### The pressure required for a prescribed lattice parameter a in ZnGeAsN (P3m1)

The aim is to find the pressure at which the lattice parameter a of ZnGeAsN (P3m1) equals 3.4364 Å to within 0.0050 Å. I use PBE calculations carried out with Quantum ESPRESSO. The settings available to me were 0, 2.5, 5 and 7.5 GPa, and I have no results in between.

The initial run at 0 GPa gives a value of 3.5443 Å. At this point my result was too high. It is known that pressure usually shortens the lattice parameters, so the next setting I chose was 2.5 GPa, and it yielded 3.5047 Å. Drawing a straight line through the two most recent results, I place the target at about 6.8 GPa. The calculation at 7.5 GPa, the closest setting available, yields 3.4358 Å. This matches the target of 3.4364 Å within the tolerance, so I stopped the search after three runs.